Which of 11 crystals of space group P6_3mc that contain tellurium has a shear modulus of 19.10 GPa, to within 1.00 GPa? We calculate the shear modulus for one candidate at a time, using PBE+D3(BJ) in VASP 6.6.1.

From earlier calculations we already know the formation energy of each candidate:

| candidate | formation energy (eV/atom) |
|---|---|
| Ga2TeSe | -0.40 |
| ReTeS | -0.10 |
| HfTe2 | -0.80 |
| WTeS | -0.46 |
| YTeCl | -1.76 |
| NbTeSe | -0.63 |
| MoTeS | -0.60 |
| HfTeS | -1.09 |
| LaTeCl | -1.92 |
| MoTeSe | -0.45 |
| TiTeS | -0.95 |

We can use earlier results for crystals of space group P6_3mc that contain tellurium here: those with a higher formation energy mostly have a higher shear modulus, so this guides the choice.

The first candidate is WTeS. Its shear modulus comes out as 49.08 GPa. We are above the target, so we go to YTeCl, whose formation energy is lower at -1.76 eV/atom. This gives 11.55 GPa. Since the value is too low, we look for a higher formation energy. HfTeS has -1.09 eV/atom, and its result is 15.23 GPa. Too low. Following the rule of thumb, we move to a higher formation energy and try TiTeS (-0.95 eV/atom), which gives 13.57 GPa. This time the rule of thumb fails: TiTeS is further from the target than before. So formation energy is not all that counts, and we keep going. We are below the target, so we go to HfTe2, whose formation energy is higher at -0.80 eV/atom. This gives 19.76 GPa. That is close enough to the target of 19.10 GPa, so the search ends with this crystal.